### KLiH2S2 (P-4m2): finding the pressure that gives a chosen mean nearest-neighbour distance

Goal: find the pressure at which KLiH2S2 (P-4m2) has a mean nearest-neighbour distance of 1.7817 Å (±0.0080 Å). All runs used PET-OMAD-S in UPET 0.3.1. Runs are only available at 0, 4, 8, 12 and 16 GPa.

Starting at 12 GPa: 1.7536 Å.

Pressure usually brings the atoms closer together. With the current value too low, that points to 8 GPa, and the run there gives 1.7831 Å. That meets the target of 1.7817 Å within the tolerance, so no further runs are needed.